This section shows how to search a set of 11 crystals of space group P31m for a longitudinal speed of sound of 3.64 km/s, within 0.20 km/s. The longitudinal speed of sound of each candidate is calculated in turn with PET-OMat-S in UPET 0.3.1. We start from earlier calculations, which provide the mean nearest-neighbour distance of each candidate. The following table summarizes them.

| candidate | mean nearest-neighbour distance (Å) |
|---|---|
| Al2In3BN6 | 1.83 |
| Al3GaB2P6 | 2.15 |
| Al6AsN5 | 1.95 |
| Si8GeSn3 | 2.45 |
| AlGa2In3As3P3 | 2.51 |
| MgCd3Co2O6 | 2.04 |
| Mg3Zn2CdTe6 | 2.74 |
| Zn3SiGe2C3S3 | 2.07 |
| Ta3Nb2VN6 | 2.05 |
| B6As2PN3 | 1.72 |
| ZnCd5SeS5 | 2.50 |

Earlier results for crystals of space group P31m show that those with a larger mean nearest-neighbour distance mostly have a lower longitudinal speed of sound. We use this trend to guide our choice.

A first calculation is made for B6As2PN3. The result is 9.04 km/s. This is too high, so we next choose a crystal with a larger mean nearest-neighbour distance: Mg3Zn2CdTe6, whose mean nearest-neighbour distance is 2.74 Å. It gives 3.52 km/s. This crystal meets the target within the tolerance, which concludes the search.